Search over biaxial strain in the (001) plane for the target mean nearest-neighbour distance of Cd4HgTe5 (I-4)

For Cd4HgTe5 (I-4), we vary the biaxial strain in the (001) plane and calculate the mean nearest-neighbour distance with PBEsol in the unnamed plane-wave code until it meets 2.816 Å, within 0.001 Å. We can run calculations only at -1, 0, +1 and +2 %.

A first run at -1 % returns 2.804 Å.

Because stretching a crystal usually moves its atoms apart, a result that is too low points to +1 % as the next setting. That run gives 2.816 Å.

The target of 2.816 Å is met within the tolerance, so no further run is needed.